### Search among crystals of space group Pmmm that contain cobalt for a target longitudinal speed of sound

I looked among 13 crystals of space group Pmmm that contain cobalt for a longitudinal speed of sound of 5.584 km/s, within 0.050 km/s. The longitudinal speed of sound was calculated for one candidate after another, with SevenNet-l3i5 in SevenNet. Below, each candidate is listed with its known mean atomic mass.

```
candidate    mean atomic mass (u)
MnFe2Co5Pt4                 103.5
CoNiIrW                     123.4
FeCoAuPd                    104.5
Al8Co3Ir5                    84.6
CoNiRu2                      79.9
Al4CoNi2Ir                   59.6
Co2AgIr                     104.5
Al4CoNi2Cu                   43.5
Mn3Fe9Co4                    56.4
FeCoNiPt                     92.1
CoCuRu2                      81.2
FeCoNi2                      58.0
TaCoNiIr                    122.7
```

I relied on a trend seen in earlier results for crystals of space group Pmmm that contain cobalt: where the mean atomic mass is higher, the longitudinal speed of sound mostly falls.

A first run for Co2AgIr gives 4.559 km/s.

Since the result is too low, the next candidate has a lower mean atomic mass. I chose Mn3Fe9Co4 (56.4 u), which gives 5.582 km/s.

I therefore take this crystal as the answer to the search, after two runs in total.